At which pressure does the volume per atom of Ti4O5 (I4/m) come to 9.866 Å³, within 0.040 Å³? This is answered with calculations using GFN1-xTB in tblite 0.8.0. The choice is limited to 0, 3, 6 and 12 GPa, because runs were possible only at these settings.

Starting at 0 GPa gives a value of 9.953 Å³.

Up to this point the value was too high. It is known that pressure lowers the volume per atom, so the search moved to 3 GPa and obtained 9.758 Å³. Both 0 GPa and 3 GPa miss the target of 9.866 Å³, one from above and one from below, and no setting lies between them. The closer one is 0 GPa, which gave 9.953 Å³. Drawing a straight line between the two results gives about 1.3 GPa for the target.